**Which of the films that contain indium meets an ionisation energy target**

Of 8 films that contain indium, which reaches an ionisation energy of 5.3 eV (tolerance 0.1 eV)? Each candidate is calculated in turn with PBE+D3 in CP2K.

Candidates and their band gap from prior calculations:

| candidate | crystal structure | film | band gap (eV) |
|---|---|---|---|
| Ga2In2SbAsN2(11-20) | – | 8 Å, Sb at the surface | 0.43 |
| In3Sb2As(010) | Imm2 | 13.8 Å | 0.27 |
| GaInAsN(11-20) | – | 8 Å, As at the surface | 0.55 |
| Ga2In2AsPN2(11-20) | – | 8 Å, P at the surface | 0.60 |
| GaIn2Sb3(010) | Imm2 | 13.5 Å | 0.26 |
| InP(10-10) | wurtzite | 7.2 Å | 1.18 |
| GaInSbP(11-20) | R3m | 8.5 Å | 0.99 |
| InSb(11-20) | wurtzite | 9.4 Å | 0.99 |

The choice of candidate relies on earlier results for films that contain indium, in which a larger band gap mostly came with a higher ionisation energy. The first candidate, GaInAsN(11-20), gives 5.1 eV. A larger band gap should raise the result. Candidate Ga2In2AsPN2(11-20) (0.60 eV) gives 5.2 eV. This crystal is the one sought. Search complete.